The question for SnPb2O4 (P4_2/mbc) is at which biaxial strain in the (100) plane its minimum direct gap reaches 2.102 eV, within 0.007 eV. I am answering it with PBE calculations in VASP 6.6.1. I can only run calculations at the following settings: -2.4, -1.2, 0, +1.2 and +2.4 %.

My first calculation was at 0 %. The result is 2.148 eV. That is too high, but from one run I cannot yet say which way the setting should change. A second run at −2.4 % gives 2.217 eV.

Fitting a line to the last two runs puts the target at about +1.6 %, so I went to +1.2 % as the nearest setting. It gives 2.104 eV. Since this is within the tolerance, no further runs were needed.